The task is to find which of 9 crystals that contain ruthenium reaches a volume per atom of 19.16 Å³ ±0.10 Å³. Candidates are run one by one with PET-OMat-S in UPET. The mean atomic mass is already known for each candidate:

| candidate | structure | mean atomic mass (u) |
|---|---|---|
| SrCaHfRuO6 | F-43m | 50 |
| Al3NiCuRu | P3m1 | 51 |
| Ti2Al3NiRu4 | P4mm | 64 |
| Ru3MoSi4 | P-6m2 | 64 |
| Ru2TeSe3 | P2_1 | 94 |
| Ta3Al3Ru2 | Pmm2 | 103 |
| IrRuSi4 | R-3m | 68 |
| GaRu3 | P6_3/mmc | 93 |
| TiNbAl2Ru | I4mm | 59 |

For crystals that contain ruthenium, previous calculations show mean atomic mass and volume per atom mostly rising together: a higher mean atomic mass, a larger volume per atom. The choice follows from that.

1. The first candidate is TiNbAl2Ru, with a volume per atom of 15.73 Å³.
2. As the value fell short of the target, Ru2TeSe3, whose mean atomic mass is higher at 94 u, was calculated next and gave 19.13 Å³.

It matches 19.16 Å³, which ends the search after two runs.